We determine the share of Cl replaced by F at which NaCl (rock salt) attains a longitudinal speed of sound of 5.687 km/s to within 0.060 km/s, using PBEsol in Quantum ESPRESSO. Runs can be carried out only at 0, 25, 50, 75 and 100 %, with no intermediate settings.

The search begins at 0 %, with a result of 4.588 km/s. The first run used a setting at one end of the available range and gave a value below the target, so only settings on one side remain. The next run, at 50 %, gives 4.975 km/s. Right direction, insufficient step: we continue to 75 % and obtain 5.260 km/s. The change was in the right direction but too small. Moving further, to 100 %, yields 5.714 km/s. This lies within the tolerance, and the search ends after four runs. By interpolation, the setting for exactly 5.687 km/s is about 98.5 %.